The task is to find the share of In replaced by Al at which InP (zinc blende) has a Debye temperature of 374.1 K, to within 10.0 K. The answer is sought through PBE calculations in GPAW 26.7.0. Calculations are available at the following settings only: 0, 25, 50, 75 and 100 %.

A first run at 25 % gives 329.7 K. Since the result is too low and its trend with the setting is not yet known, a further run follows at 50 %, with 377.6 K. This falls within the tolerance of the target, so the search ends.